## Target formation energy among crystals with the wurtzite structure

The aim is to find a crystal among 8 crystals with the wurtzite structure whose formation energy is -0.6390 eV/atom, accurate to 0.0500 eV/atom. Candidates are run one at a time with PET-OMat-S+D3(BJ) in UPET.

The table below lists the mean nearest-neighbour distance for each candidate, taken from earlier calculations.

| candidate | mean nearest-neighbour distance (Å) |
|---|---|
| CdSe | 2.652 |
| GaAs | 2.459 |
| InN | 2.169 |
| GaN | 1.954 |
| BN | 1.558 |
| AlN | 1.888 |
| InSb | 2.835 |
| AlAs | 2.452 |

Earlier results for crystals with the wurtzite structure show that those with a larger mean nearest-neighbour distance mostly have a higher formation energy, which guides the choice.

A first calculation, for InN, yields a formation energy of -0.0509 eV/atom. Since the value is too high, a crystal with a smaller mean nearest-neighbour distance comes next. That is BN, at 1.558 Å, and it yields -1.3478 eV/atom. The last two results, taken on a straight line, reach the target at a mean nearest-neighbour distance of approximately 1.892 Å. The candidate closest to this value is AlN (1.888 Å), for which the result is -1.5569 eV/atom. The result for AlN has moved away from the target, against the rule of thumb, so the mean nearest-neighbour distance is clearly not all that counts. The search continues. Since the value is too low, a crystal with a larger mean nearest-neighbour distance comes next. That is GaN, at 1.954 Å, and it yields -0.6194 eV/atom. This is the crystal we were looking for, so the search ends here.